In this section, 9 crystals of two elements were searched for one with a band gap of 1.2 eV to within 0.1 eV. The runs were made one after another with mTASK in VASP 6.6.1. The crystal structures had been relaxed beforehand with r2SCAN+rVV10.

The table below lists the mean atomic mass of the candidates, which was known before the search began.

\begin{tabular}{lrr}
\hline
candidate & structure & mean atomic mass (u) \\
\hline
PbO & P4/nmm & 111.6 \\
BN & P-6m2 & 12.4 \\
GaS & R-3m & 50.9 \\
MoTe2 & R3m & 117.0 \\
BS & R-3m & 21.4 \\
WSe2 & P6\_3/mmc & 113.9 \\
CoCl2 & R-3m & 43.3 \\
InS & R-3m & 73.4 \\
GaN & P-6m2 & 41.9 \\
\hline
\end{tabular}

Among crystals of two elements, a higher mean atomic mass had mostly gone with a smaller band gap in earlier results. The choice of candidates followed this trend.

The first candidate was PbO, whose band gap came out at 2.5 eV.

Since the result was too high, the search moved to MoTe2, a crystal with a higher mean atomic mass of 117.0 u. Its value was 1.1 eV.

This crystal matched the target, and the search was complete after two runs.